The pressure at which the lattice parameter c of Ti3NbSi2Ge2 (Pmmm) reaches 7.5613 Å, within 0.0030 Å, was determined from PET-OMat-S calculations performed with UPET 0.3.1. The search is limited to the values 0, 2.5, 5 and 7.5 GPa, at which calculations can be performed.

A first run at 0 GPa gave 7.6218 Å. The value obtained so far was too high. Since pressure usually shortens the lattice parameters, the search moved to 2.5 GPa, which gave 7.6086 Å.

The result moved toward the target without reaching it. A run at 5 GPa, further in the same direction, gave 7.5850 Å. A linear estimate from the previous two runs suggests 7.5 GPa. Accordingly, 7.5 GPa was chosen as the nearest available setting, yielding 7.5612 Å. With this value, the target is reproduced within the tolerance, and the search was terminated.

The runs described above are summarized below in chronological order.

```
pressure (GPa)   c (Å)
0               7.6218
2.5             7.6086
5               7.5850
7.5             7.5612
```